## The biaxial strain in the (111) plane at which PbSe (rock salt) reaches a given mean nearest-neighbour distance

To find the biaxial strain in the (111) plane at which PbSe (rock salt) has a mean nearest-neighbour distance of 3.0433 Å (within 0.0009 Å), calculations were run with PBEsol using Quantum ESPRESSO. Within this data set, results can only be looked up at -1, -0.5, 0, +0.5 and +1 %.

Starting at 0 %, the calculation gives 3.0483 Å. The current value is too high, and stretching a crystal usually moves its atoms apart. The search therefore moves to -1 %, which gives 3.0392 Å. The last two runs define a straight line that meets the target at about -0.55 %. The nearest setting available is -0.5 %, where the calculation gives 3.0437 Å. The result is within the tolerance, so the search stops here.

For reference, every run mentioned so far is collected in the following table in the order it was carried out.

| strain (%) | mean nearest-neighbour distance (Å) |
|---|---|
| 0 | 3.0483 |
| -1 | 3.0392 |
| -0.5 | 3.0437 |